The target is a strain normal to the plane of 3.82 % for GeSb2Te4 (R-3m), with a tolerance of 0.40 %. We vary the biaxial strain in the (0001) plane and calculate each setting with PET-OMat-S in UPET 0.3.1. Only the settings -2.4, -1.2, +1.2 and +2.4 % can be computed, and the search is restricted to these values.

A first run at +1.2 % yields -1.66 %.

The result so far is too low, and a crystal that is stretched in a plane usually gets thinner across it. On that basis the search continues with -2.4 %, which returns 3.98 %.

With this result inside the tolerance, the search is complete. It took two runs in total.

If we interpolate between the runs, the setting for exactly 3.82 % comes out at about -2.30 %.